**Identification of a crystal with a given net spin moment per atom among crystals of space group Pmm2**

Among 12 crystals of space group Pmm2, we seek a crystal whose net spin moment per atom equals 0.24 μB to within 0.06 μB. Candidates are calculated one after the other with PBE, using VASP 6.6.1. For each candidate, the table below gives the density of states near the Fermi level obtained in previous calculations.

| candidate | DOS within 0.2 eV of the Fermi level (states/eV per atom) |
|---|---|
| FeAg3 | 0.812 |
| Ti3Al3Ru2 | 0.811 |
| Ni3Ru3P4 | 0.525 |
| CoAg3 | 1.028 |
| Ag3Ir | 0.640 |
| MnCo2Pt | 1.361 |
| CoIrSiGe | 0.486 |
| TaAl4Co2Mo | 0.878 |
| Sr2ZrRuO6 | 0.247 |
| MnFe2Ni3Pd2 | 0.933 |
| MnAuIr2 | 0.951 |
| Fe3NiPdPt | 0.608 |

Earlier results for crystals of space group Pmm2 show that those with a higher density of states near the Fermi level mostly have a larger net spin moment per atom. This guides the choice of the next candidate.

1. The first candidate is Ti3Al3Ru2, whose net spin moment per atom comes out as 0.07 μB.
2. Since the value is too low, the search moves to a higher density of states near the Fermi level and takes TaAl4Co2Mo (0.878 states/eV per atom), which yields 0.20 μB.

The target is met by TaAl4Co2Mo, whose result is 0.20 μB. In all, two runs were required.